Si (diamond): finding the right share of Si replaced by C for a target shear modulus

What share of Si replaced by C puts the shear modulus of Si (diamond) at 246 GPa? Within 9 GPa is good enough. We try settings one by one with PBEsol in GPAW. We can't pick any setting we like. We can run at 0, 62.5, 75 and 100 %, and only there.

First run: 75 %. Result: 263 GPa. The value is too high. To see which way it moves, we need a second run. At 100 % it's 529 GPa. That moved us away from the target. So next is 0 %, on the other side. We get 61 GPa. Put a straight line through those two points. The target sits at roughly 40 %. We run 62.5 %, the nearest setting, and get 218 GPa. No setting hits the target. 246 GPa falls between the results of 62.5 % and 75 %, which are neighbours. Both miss the tolerance. 75 % comes closest, at 263 GPa. Drawing a line between them, we would hit the target near 70 %.